The film height of ScSbTe2Se (single layer) as a function of share of Sb replaced by As: locating a target value

At what share of Sb replaced by As does the film height of ScSbTe2Se (single layer) reach 6.79 Å, to within 0.02 Å? We answer this with PBE calculations in GPAW. Since calculations could be done at 0, 33.3, 66.7 and 100 % only, the question must be answered among these values.

We begin at 66.7 % and obtain 6.76 Å. The value is below the target. With only one point we cannot tell the direction, so we try 100 % as well, which gives 6.65 Å.

This went the wrong way, and the next run is therefore at 33.3 %, on the opposite side, giving 6.84 Å. So the search ends without a match. Between 33.3 % and 66.7 % the result passes through 6.79 Å, but neither setting lands within the tolerance. The nearer is 66.7 % (6.76 Å). Interpolating linearly, the target would be met at about 54 %.